A band gap of 6.933 eV, within 0.200 eV, is sought among 8 crystals of space group Ibam. The band gap of each candidate is obtained separately from an r2SCAN+D3(BJ) calculation in the unnamed plane-wave code. For each candidate the volume per atom is already known from earlier calculations, and these values are collected in the following table.

| candidate | volume per atom (Å³) |
|---|---|
| SiS2 | 24.269 |
| SiSe2 | 28.010 |
| SiTe2 | 34.706 |
| SnS2 | 29.165 |
| BeI2 | 34.439 |
| GeS2 | 25.835 |
| BeCl2 | 21.860 |
| BeBr2 | 26.485 |

Earlier results for crystals of space group Ibam show that those with a larger volume per atom mostly have a smaller band gap, and this guides the choice of candidates. First to be calculated is SiS2, which comes out at 3.129 eV. Since the result lies below the target, the next candidate should have a smaller volume per atom. The crystal BeCl2, with 21.860 Å³, gives 7.064 eV. The result lies within the allowed deviation from the target, and this crystal ends the search.